Which of 12 crystals that contain ruthenium has a formation energy of -1.829 eV/atom, within 0.050 eV/atom? We calculate the formation energy one candidate at a time with PBEsol in Quantum ESPRESSO 7.5.

The mean nearest-neighbour distance of each candidate is known from earlier calculations and is listed in the following table.

```json
[
  {"candidate": "CuRuMo2", "structure": "P4mm", "mean nearest-neighbour distance (Å)": 2.61},
  {"candidate": "AlNi2Ru", "structure": "Heusler", "mean nearest-neighbour distance (Å)": 2.50},
  {"candidate": "V2MnRuO6", "structure": "R3", "mean nearest-neighbour distance (Å)": 1.94},
  {"candidate": "Pd2IrRuGe2", "structure": "P-6m2", "mean nearest-neighbour distance (Å)": 2.54},
  {"candidate": "RuSi", "structure": "P2_13", "mean nearest-neighbour distance (Å)": 2.38},
  {"candidate": "YRu3Si2", "structure": "P6/mmm", "mean nearest-neighbour distance (Å)": 2.53},
  {"candidate": "RuSi", "structure": "NiAs type", "mean nearest-neighbour distance (Å)": 2.41},
  {"candidate": "NiPdPtRu", "structure": "Pmmm", "mean nearest-neighbour distance (Å)": 2.66},
  {"candidate": "Al4NiPtRu2", "structure": "R-3m", "mean nearest-neighbour distance (Å)": 2.51},
  {"candidate": "Ti4NbRuC3N3", "structure": "Pm", "mean nearest-neighbour distance (Å)": 2.09},
  {"candidate": "NiIrRu2", "structure": "Pmm2", "mean nearest-neighbour distance (Å)": 2.58},
  {"candidate": "TaRuAs", "structure": "half-Heusler", "mean nearest-neighbour distance (Å)": 2.56}
]
```

Since earlier results for crystals that contain ruthenium show a larger mean nearest-neighbour distance mostly accompanying a higher formation energy, the search among them relied on this tendency.

The first candidate is YRu3Si2, whose formation energy comes out as -0.673 eV/atom. The result is above the target, so V2MnRuO6, with a smaller mean nearest-neighbour distance of 1.94 Å, is calculated next and gives -1.828 eV/atom. Its value matches the target of -1.829 eV/atom within the tolerance, so this crystal is the one the search was looking for.